Task: find the strain along [001] under uniaxial stress that gave AlIn2N3 (I-4m2) a minimum direct gap of 0.420 eV, to within 0.005 eV. The calculations were done with LDA in Quantum ESPRESSO 7.5. The calculations started from structures that had been relaxed with PBEsol. Only 0, +1.2, +2.4 and +3.6 % were open to calculation, so the answer had to be chosen from among these values.

We began at 0 % and obtained 0.484 eV. With the first run at the end of the available range and its result too high, every remaining candidate lay on one side. We took +1.2 % next and obtained 0.454 eV. The linear estimate from the last two runs was about +2.6 %. The closest setting available was +2.4 %, and it gave 0.421 eV. The result was close enough to 0.420 eV, within the tolerance, and the search stopped here.